This search looked among 9 crystals of space group I-4m2 for one with a Young's modulus of 87.13 GPa, within 10.00 GPa, calculating one candidate after another with PBEsol in the unnamed code.

Values of the mean nearest-neighbour distance from earlier calculations are given below for all candidates.

| candidate | mean nearest-neighbour distance (Å) |
|---|---|
| Si4PbC5 | 1.93 |
| TiMoC | 2.03 |
| Si4SnC5 | 1.92 |
| ScTaO4 | 1.99 |
| Si4GeC5 | 1.90 |
| Ti2SiGeO8 | 1.73 |
| BaMgAl3 | 2.88 |
| NbVC | 2.02 |
| Al3BiAs2 | 2.52 |

Previous results for crystals of space group I-4m2 indicated that the Young's modulus mostly fell as the mean nearest-neighbour distance rose, those with a larger mean nearest-neighbour distance having a lower Young's modulus. The search followed this.

ScTaO4 came first and gave a Young's modulus of 151.08 GPa. The result was too high. Next came NbVC, with a larger mean nearest-neighbour distance of 2.02 Å, which gave 192.08 GPa. Against the rule of thumb, NbVC took the result further from the target. The mean nearest-neighbour distance was clearly not the only factor, and the search continued. Since the value exceeded the target, Al3BiAs2, with its larger mean nearest-neighbour distance of 2.52 Å, was taken next, giving 81.69 GPa. That result was within the tolerance, and the search among the crystals ended with this one.